Target for this search: an ionisation energy of 4.81 eV, within 0.04 eV, among 12 films with (11-20) faces that contain selenium. Candidates are calculated in turn with LDA in CP2K. Earlier calculations already provide mean nearest-neighbour distance for all candidates, summarised in this table.

```
candidate,crystal structure,film,mean nearest-neighbour distance (Å)
Ge2SnTe2Se(11-20),P3m1,8.4 Å,2.6989
ZnCdSe2(11-20),P3m1,6.2 Å,2.4320
Zn2SeS(11-20),R3m,5.8 Å,2.2835
Cd2HgTe2Se(11-20),P3m1,9.0 Å,2.6756
Cd2TeSe(11-20),R3m,8.9 Å,2.6275
AlTlSeS(11-20),R3m,7.3 Å,2.5042
Zn2TeSe(11-20),P3m1,4.1 Å,2.3987
SnPbTeSe(11-20),R3m,4.4 Å,2.7839
Cd2SeS(11-20),P3m1,8.4 Å,2.4965
CdPbSeS(11-20),R3m,4.0 Å,2.5617
GeSnTeSe(11-20),R3m,8.3 Å,2.6608
Pb2SeS(11-20),R3m,4.2 Å,2.6867
```

Guiding the choice is a rule from earlier results for films with (11-20) faces that contain selenium: as mean nearest-neighbour distance rises, ionisation energy mostly falls.

The first candidate is Zn2TeSe(11-20), with an ionisation energy of 5.84 eV. Since the result is too high, Ge2SnTe2Se(11-20) is chosen next for its larger mean nearest-neighbour distance of 2.6989 Å, and it gives 4.82 eV. That matches 4.81 eV closely enough, so the search stops after two runs.